Pressure as a control parameter for the mean nearest-neighbour distance of HfTaN2 (P-6m2)

The mean nearest-neighbour distance of HfTaN2 (P-6m2) was calculated with SevenNet at the SevenNet-0 level for several values of the pressure, until a value of 2.2149 Å was reached within 0.0008 Å. The available settings are restricted to 0, 2, 4, 6 and 8 GPa.

The first calculation, performed at 0 GPa, yielded 2.2309 Å. The value obtained so far was too high. Since pressure usually brings the atoms closer together, the search moved to 4 GPa, which gave 2.2224 Å. A straight line through the last two runs reaches the target at about 7.5 GPa. The nearest available setting, 8 GPa, gave 2.2144 Å. Agreement within the tolerance was thereby reached after three runs, and the search was ended.